**Finding a crystal with the wanted band gap among crystals that contain selenium**

This page follows a search among 14 crystals that contain selenium for a band gap of 0.8 eV, within 0.1 eV. Each candidate gets its own LDA calculation in GPAW. The crystal structures used here are relaxed beforehand with PBEsol. Below, each candidate comes with its known mean atomic mass.

<table>
<tr><th>candidate</th><th>structure</th><th>mean atomic mass (u)</th></tr>
<tr><td>Na2Cd3Se4</td><td>P-43m</td><td>77.68</td></tr>
<tr><td>SiGeSn2Se4S4</td><td>C2</td><td>65.19</td></tr>
<tr><td>Y2Se3</td><td>P-3m1</td><td>82.95</td></tr>
<tr><td>CaSn3Se2S2</td><td>P4/mmm</td><td>77.28</td></tr>
<tr><td>Hg3Pb3Te4Se2</td><td>P3m1</td><td>157.64</td></tr>
<tr><td>PdSe</td><td>P4_2/m</td><td>92.70</td></tr>
<tr><td>MgCd5TeSe5</td><td>Cm</td><td>92.40</td></tr>
<tr><td>Mg2SeS</td><td>R3m</td><td>39.91</td></tr>
<tr><td>VCu3Se2S2</td><td>Cmm2</td><td>57.96</td></tr>
<tr><td>Hg2Pb2SeS3</td><td>P3m1</td><td>123.84</td></tr>
<tr><td>HfSnSe4</td><td>Cmmm</td><td>102.18</td></tr>
<tr><td>MgBeCd2Se4</td><td>Pmm2</td><td>71.75</td></tr>
<tr><td>Ca2TeSe</td><td>R3m</td><td>71.68</td></tr>
<tr><td>MgPb2Se2S</td><td>Immm</td><td>104.78</td></tr>
</table>

For crystals that contain selenium, earlier results link a higher mean atomic mass to a smaller band gap in most cases, and we pick candidates accordingly.

For MgCd5TeSe5, the first candidate, we get 0.4 eV.

The value falls short, and Na2Cd3Se4 (mean atomic mass 77.68 u, which is lower) comes next, giving 0.8 eV.

So this crystal is the one we look for, found after two runs.